I have 8 films that contain manganese to choose from and want one with a net spin moment per atom of 0.30 μB, within 0.03 μB. The net spin moment per atom is calculated with PBEsol in SIESTA, candidate by candidate.

Earlier calculations give the density of states near the Fermi level of each candidate, listed in the table below.

| candidate | crystal structure | film | DOS within 0.2 eV of the Fermi level (states/eV per atom) |
|---|---|---|---|
| Mn2Fe5Si7(110) | – | 14 Å, Mn at the surface | 0.489 |
| Mn3CrTe4(10-10) | P-3m1 | 7.1 Å | 0.673 |
| MnAl2Cu(110) | P4/mmm | 4.0 Å | 0.585 |
| YMn2GeC(100) | Cmcm | 7.4 Å | 0.746 |
| MnGaCo2(110) | Heusler | 6.0 Å | 0.965 |
| MnNi2Sn(110) | Heusler | 4.2 Å | 0.765 |
| MnSi(001) | P2_13 | 4.5 Å | 0.633 |
| Ba2TiMnTeSe5(10-10) | – | 12 Å, Te at the surface | 0.359 |

Earlier results on films that contain manganese link a higher density of states near the Fermi level to a larger net spin moment per atom in most cases, and I rely on that when picking candidates.

1. For Mn3CrTe4(10-10), the first crystal I calculate, the result is 1.95 μB.
2. To bring the value down, I go to a crystal with a lower density of states near the Fermi level: Ba2TiMnTeSe5(10-10) (0.359 states/eV per atom). It gives 0.28 μB.

That matches the target of 0.30 μB, and I stop after two runs.